Locating the biaxial strain in the (001) plane at which CsPbF3 (cubic perovskite) reaches the wanted volume per atom

We look for the biaxial strain in the (001) plane that gives CsPbF3 (cubic perovskite) a volume per atom of 22.76 Å³, to within 0.07 Å³, using PBE in GPAW 26.7.0. We can run the calculations only at -2, -1, 0, +1 and +2 %.

We begin with 0 %, which yields 23.47 Å³. We know that stretching a crystal usually gives it more volume. With the value too high, the next setting is -1 %, and it returns 23.11 Å³. From the last two runs a straight line gives roughly -2.0 %. We take -2 % as the nearest setting. Result: 22.77 Å³. That is within the tolerance. The search takes three runs in total.